The aim is a density of states near the Fermi level of 2.385 states/eV per atom for Sc (hcp), within 0.030 states/eV per atom, by changing the thickness of a film with (0001) faces. Each setting was calculated with PBE, using FLEUR MaX-R8.1. For the crystal structures, a relaxation with another method, PBEsol, was done first. One thing to be aware of is that the setting cannot be varied freely. Runs are possible at 5.1, 10.2, 15.3 and 20.3 Å and at no other values.

I started at 10.2 Å, which gives 2.608 states/eV per atom. That lies above the target, and from one run there is no way to know the right direction. So I checked 15.3 Å, and it gives 2.376 states/eV per atom. This is close enough to the target of 2.385 states/eV per atom, and the search ends after two runs.